**Which of the crystals that contain zirconium meets a target effective hole mass**

Target: an effective hole mass of 0.611 mₑ, within 0.020 mₑ. Candidates: 12 crystals that contain zirconium. Method: GLLB-SC in GPAW, one candidate per run. The geometries used here were relaxed with r2SCAN+D3(BJ) in an earlier step. Earlier calculations provide these band gaps for the candidates:

| candidate | structure | band gap (eV) |
|---|---|---|
| ZrPtS4 | P2/m | 1.192 |
| ZrHfS4 | C2/m | 1.970 |
| ZrSn3Se4S4 | P-3m1 | 1.408 |
| ZrS2 | CdI2 type | 1.949 |
| ZrSnSe2S2 | P3m1 | 1.356 |
| ZrSn2Se3S3 | Cm | 1.079 |
| ZrHfSe3S | Cm | 1.192 |
| ZrHf4Se10 | C2/m | 1.147 |
| ZrHfTiS6 | R3 | 1.342 |
| ZrI4 | P2/c | 3.088 |
| ZrSeS | C2/m | 1.490 |
| Zr4HfPtS12 | C2/m | 1.871 |

In earlier results for crystals that contain zirconium, those with a larger band gap mostly have a larger effective hole mass. The choice of candidate follows this trend.

1. The search starts with ZrSnSe2S2, which gives 0.393 mₑ.
2. This is too low, so the next candidate has a larger band gap: Zr4HfPtS12, at 1.871 eV. It gives 1.021 mₑ.
3. By a linear estimate from the last two results, the target lies near a band gap of 1.535 eV. The closest candidate left is ZrSeS (1.490 eV), which yields 0.768 mₑ.
4. Since the result lies above the target, ZrSn3Se4S4 comes next, with a smaller band gap of 1.408 eV. Its value is 0.599 mₑ.

This is the crystal the search was looking for.